At what biaxial strain in the (100) plane does In4Se3S (Cm) have a mean nearest-neighbour distance of 2.63 Å, to within 0.01 Å? I find out with calculations in UPET 0.3.1, using PET-MAD-S 1.6+D3(BJ). For this question I am restricted to runs at -3, -1.5, 0, +1.5 and +3 %.

Beginning with -1.5 %, I get 2.59 Å. The value so far is too low. Since stretching a crystal usually moves its atoms apart, I move to 0 %, which gives 2.60 Å. From the last two runs, a straight line points to about +4.5 %. At +3 %, the nearest available setting, the result is 2.63 Å. The result falls inside the tolerance, and I stop the search at this point.

I list all runs described above in the order in which I made them.

```
strain (%)  mean nearest-neighbour distance (Å)
-1.5                                       2.59
0                                          2.60
3                                          2.63
```